We search 15 crystals of four elements for a crystal with a band gap of 1.55 eV, accepting deviations up to 0.10 eV. Each candidate is calculated separately with PBEsol in GPAW. All calculations start from crystal structures that had been relaxed beforehand with PBE.

The candidates are listed below together with their mean atomic mass, which is known beforehand.

```
candidate    structure  mean atomic mass (u)
Hf3SiGe2O12         P2                  50.0
BaZrAl2O6          R32                  37.9
TiCd2GeO6           R3                  44.1
ZrHfCuP         P2_1/m                  91.1
GaNiCuAg         F-43m                  75.0
TiTaSiGe          Pmmm                  82.4
MgAg2SnSe4        C2/m                  84.3
YScTi2O6          P3m1                  32.6
ZnHg2Se2S           Cm                 109.4
Al3Ga2InN6          Cm                  34.9
LiSn2BiO6       P4/mmm                  54.9
CaLaGaO4          I4mm                  44.7
Al2GaBN4          Pmm2                  23.8
Ba2NaLiBi2       P-62m                 120.4
TiWCN             P3m1                  64.4
```

Since earlier results for crystals of four elements show a smaller band gap mostly accompanying a higher mean atomic mass, this relation serves as a guide in the search.

For Al3Ga2InN6, with which the search opens, the result is 1.95 eV. To bring the value down toward the target, a crystal with a higher mean atomic mass is chosen next: TiCd2GeO6, at 44.1 u, which gives 2.12 eV. For TiCd2GeO6 the result departs from the target instead of approaching it, so the mean atomic mass cannot be all that matters. The search goes on from here. To bring the value down toward the target, a crystal with a higher mean atomic mass is chosen next: LiSn2BiO6, at 54.9 u, which gives 1.53 eV. That agrees with the target of 1.55 eV closely enough, so this is the crystal in question, and the search stops.